## Formation energy among crystals of four elements

Out of 12 crystals of four elements, which one has a formation energy of -1.40 eV/atom (within 0.08 eV/atom)? To find out, we calculated the formation energy for the candidates one after the other, using PBEsol in VASP 6.6.1. Here is the mean atomic mass of each candidate, which is known before the search starts.

```json
[
  {"candidate": "ZnNiAuPt", "structure": "F-43m", "mean atomic mass (u)": 129.03},
  {"candidate": "BaLi4Se2I2", "structure": "P4/mmm", "mean atomic mass (u)": 64.09},
  {"candidate": "Co3Ge2SeS", "structure": "R3m", "mean atomic mass (u)": 61.87},
  {"candidate": "HfTiRu2O8", "structure": "P2/m", "mean atomic mass (u)": 46.37},
  {"candidate": "Si6GeSnO16", "structure": "C2", "mean atomic mass (u)": 25.66},
  {"candidate": "SiGe2Sn2Pb3", "structure": "Fmm2", "mean atomic mass (u)": 129.05},
  {"candidate": "CoNiMoSi6", "structure": "P3m1", "mean atomic mass (u)": 42.45},
  {"candidate": "TaVBe2P2", "structure": "P-6m2", "mean atomic mass (u)": 51.98},
  {"candidate": "TiTaNb2Re4", "structure": "P2/m", "mean atomic mass (u)": 144.93},
  {"candidate": "Sn2Pb3Se3S2", "structure": "Cm", "mean atomic mass (u)": 116.01},
  {"candidate": "LaVSO2", "structure": "P4/mmm", "mean atomic mass (u)": 50.78},
  {"candidate": "TiGeP2O", "structure": "Cc", "mean atomic mass (u)": 39.69}
]
```

To pick candidates, we used a trend from earlier results for crystals of four elements. There, a higher mean atomic mass mostly comes with a higher formation energy.

First we calculated Si6GeSnO16: -2.54 eV/atom.

The value is below the target, so we picked BaLi4Se2I2, which has a higher mean atomic mass (64.09 u). Its result is -1.38 eV/atom.

That is close enough, so this is the one.